Screening crystals that contain rubidium for a chosen volume per atom

Among 11 crystals that contain rubidium, find one with a volume per atom of 24.67 Å³ (tolerance 0.70 Å³). Calculations: LDA in the unnamed code, one candidate per run.

The mean atomic mass is already known for each candidate:

```
candidate         structure  mean atomic mass (u)
RbAuBr3    cubic perovskite                 104.4
RbAsO3     cubic perovskite                  41.7
RbCdCO3F              P-6m2                  39.6
RbH               rock salt                  43.2
RbCl              rock salt                  60.5
RbCl              CsCl type                  60.5
RbBr              CsCl type                  82.7
RbAu              CsCl type                 141.2
Rb2O3                 I-43d                  43.8
Rb2PdC2               P-3m1                  60.3
RbBi              CsCl type                 147.2
```

The choice uses a trend from earlier results for crystals that contain rubidium: where the mean atomic mass is higher, the volume per atom is mostly larger too.

I started with RbCdCO3F. Its volume per atom comes out as 13.75 Å³. As the value fell short of the target, RbBr, whose mean atomic mass is higher at 82.7 u, was calculated next and gave 31.22 Å³. Too high. A lower mean atomic mass should help, so Rb2O3 (43.8 u) comes next and yields 17.61 Å³. Too low. A higher mean atomic mass should help, so the next candidate is RbCl (rock salt), with a mean atomic mass of 60.5 u. It gives 32.42 Å³. A linear estimate from the last two points gives a mean atomic mass of about 51.8 u. Rb2PdC2 (60.3 u) is nearest and gives 24.36 Å³. So this one matches 24.67 Å³, and the search ends here.